At what pressure does the lattice parameter a of SeS (P2) come to 4.7379 Å, within 0.0030 Å? To find out, we ran PET-OMat-S+D3(BJ) calculations in UPET at several settings. Runs are only possible at the following settings: 0, 1.5, 3 and 4.5 GPa.

The first run, at 4.5 GPa, gives 4.7596 Å.

Since the extreme setting we began with gave a value that was too high, the search could only proceed in one direction. Running 3 GPa next gave 4.7367 Å. This lies within the tolerance of the target, so the search ends here, after two runs.